Goal: the shear strain between [100] and [010] at which V7WCN5 (Amm2) has a mean nearest-neighbour distance of 1.984 Å, within 0.002 Å. Calculations with PBE in VASP. Choice of setting is restricted to 0, +1.8, +3.6 and +5.4 %.

Start at 0 %, giving 2.017 Å.
Value too high at the extreme setting of the first run. That leaves settings on one side only. Next: +1.8 %, giving 2.011 Å.
Not yet there, so further on to +3.6 %: 1.997 Å.
A straight line through the last two runs reaches the target near +5.3 %. The nearest available setting is +5.4 %, which gives 1.983 Å.
This is within tolerance, and the search ends after four runs.